Finding the biaxial strain in the (001) plane at which Al5Co4Ni (P4/m) has the desired volume per atom

The task is to find the biaxial strain in the (001) plane that gives Al5Co4Ni (P4/m) a volume per atom of 11.620 Å³ within 0.010 Å³. Each run is a SevenNet-0 calculation in SevenNet. The set of possible settings is fixed: -3.6, -2.4, -1.2 and 0 %.

The first run is at -3.6 % and gives 11.467 Å³. So far the value is too low. The next setting follows from the fact that stretching a crystal usually gives it more volume, which points to -1.2 %. Its result is 11.622 Å³.

The value is acceptably close to 11.620 Å³, so no further runs are needed. The runs, interpolated, place exactly 11.620 Å³ at around -1.23 %.